### Screening of crystals that contain zirconium for a target mean nearest-neighbour distance

Among 13 crystals that contain zirconium, one with a mean nearest-neighbour distance of 2.772 Å, within 0.030 Å, was sought. The mean nearest-neighbour distance was calculated for one candidate at a time with UPET at the PET-OMat-S level.

The table below gives the previously known mean atomic mass of each candidate.

| candidate | structure | mean atomic mass (u) |
|---|---|---|
| Zr6NiGe2 | P-62m | 83 |
| Zr2Ta3 | R-3m | 145 |
| Zr2HfSiO8 | I-42m | 43 |
| ZrNb3N4 | Pmm2 | 53 |
| ZrHf2SiO8 | Imm2 | 50 |
| ZrPdSn | half-Heusler | 105 |
| ZrTiS2 | P4mm | 51 |
| Zr2NbVO8 | Cmm2 | 38 |
| ZrP2 | Pnma | 51 |
| ZrHfMo2N4 | Pmm2 | 65 |
| ZrHfTi2N4 | Cmmm | 53 |
| Zr3HfSi3Ge | Pm | 76 |
| ZrHfTi2O8 | C222 | 41 |

In earlier results for crystals that contain zirconium, candidates with a higher mean atomic mass mostly showed a larger mean nearest-neighbour distance as well. The search is directed accordingly.

1. The calculations began with Zr3HfSi3Ge, whose mean nearest-neighbour distance came out as 2.624 Å.
2. A result below the target was obtained, so Zr6NiGe2 was selected, having a higher mean atomic mass of 83 u. The calculation gave 2.766 Å.

The target of 2.772 Å is thus met within the tolerance, and the search is concluded after two runs.